We look for the strain along [100] under uniaxial stress that gives CdHgO2 (P4/mmm) a mean nearest-neighbour distance of 2.3957 Å, within 0.0010 Å. Each run is a SevenNet-l3i5 calculation in SevenNet 0.13.0. Pick the setting from this list: 0, +0.75, +1.5 and +2.25 %. Other values cannot be run.

At 0 %, the first run gives 2.4240 Å. The first setting was at the edge of the range. Its result is too high. The remaining settings all lie on one side of it. Next comes +0.75 %, which gives 2.4147 Å. A linear estimate from the last two runs gives about +2.28 %. The nearest setting available is +2.25 %. There we get 2.3955 Å. This is within the tolerance, so the search ends.